We used Quantum ESPRESSO 7.5 with PBE to work out which thickness of a film with (111) faces gave SrF2 (fluorite) a minimum direct gap of 6.371 eV, allowing 0.006 eV either way. Only the settings 6.8, 10.1, 13.5 and 16.9 Å are admissible for the calculations.

At 10.1 Å, the starting point, the calculation gave 6.429 eV. The value was above the target, but a single point did not show the direction, so we tried 13.5 Å next and got 6.465 eV. Since the last step made things worse, we switched to the other side with a run at 6.8 Å and got 6.369 eV. This was close enough to 6.371 eV, so no further runs were needed.